The aim is to find a crystal among 12 crystals that contain germanium whose minimum direct gap is 4.79 eV, accurate to 0.20 eV. Candidates are run one at a time with PBE0 in VASP. The crystal structures were relaxed beforehand with PBE.

The table below gives the mean atomic mass of each candidate, which is already known.

```json
[
  {"candidate": "ZrHfGe2O8 (Cmm2)", "mean atomic mass (u)": 45.2},
  {"candidate": "Si4Ge (R-3m)", "mean atomic mass (u)": 37.0},
  {"candidate": "Ge3N4 (Fd-3m)", "mean atomic mass (u)": 39.1},
  {"candidate": "GeSn2Te3 (P-3m1)", "mean atomic mass (u)": 115.5},
  {"candidate": "Hf2PdPtSiGe (Pmm2)", "mean atomic mass (u)": 126.5},
  {"candidate": "HfGe2N4 (P2_1/m)", "mean atomic mass (u)": 54.3},
  {"candidate": "SiGe2Sn (P-4m2)", "mean atomic mass (u)": 73.0},
  {"candidate": "Ge3N4 (I-43d)", "mean atomic mass (u)": 39.1},
  {"candidate": "Si3GeO8 (P-4)", "mean atomic mass (u)": 23.7},
  {"candidate": "HfGe5N8 (I-4)", "mean atomic mass (u)": 46.7},
  {"candidate": "Si5GeC6 (P3m1)", "mean atomic mass (u)": 23.8},
  {"candidate": "TiGeO4 (Cmmm)", "mean atomic mass (u)": 30.7}
]
```

In earlier work on crystals that contain germanium, the minimum direct gap has generally been smaller where the mean atomic mass is higher, so we pick candidates with that in mind. We start with Hf2PdPtSiGe, which gives 1.84 eV. Since the value is too low, a crystal with a lower mean atomic mass comes next. That is HfGe2N4, at 54.3 u, and it yields 3.62 eV. Too low, then, so we look for a lower mean atomic mass and pick TiGeO4 (30.7 u). The result is 3.51 eV. The result for TiGeO4 has moved away from the target, against the rule of thumb, so the mean atomic mass is clearly not all that counts. The search continues. Since the value is too low, a crystal with a lower mean atomic mass comes next. That is Si3GeO8, at 23.7 u, and it yields 7.76 eV. From a straight line through the last two results, the mean atomic mass we want is about 28.6 u. The nearest remaining candidate is Si5GeC6 (23.8 u), giving 4.86 eV. This crystal is the one sought, which ends the search after five runs.